Which of 8 crystals of space group P2/m has an effective hole mass of 0.30 mₑ, within 0.01 mₑ? We calculate the effective hole mass one candidate at a time with r2SCAN+D3(BJ) in VASP. The following table gives the minimum direct gap of the candidates, taken from earlier calculations.

| candidate | minimum direct gap (eV) |
|---|---|
| ZrPtS4 | 1.1 |
| BiSbTe3 | 0.5 |
| BiSbTeSe2 | 0.7 |
| MgZnI4 | 2.8 |
| HfPtS4 | 1.2 |
| TiPtS4 | 0.8 |
| PtSnSe2S2 | 1.4 |
| HfSeS | 1.1 |

For crystals of space group P2/m, earlier results link a larger minimum direct gap to a larger effective hole mass in most cases, and we pick candidates accordingly.

1. We begin with PtSnSe2S2 and obtain an effective hole mass of 0.53 mₑ.
2. The result is too high. Next comes BiSbTeSe2, whose minimum direct gap is smaller at 0.7 eV, and it yields 0.31 mₑ.

The search therefore ends with this crystal as the one we are looking for.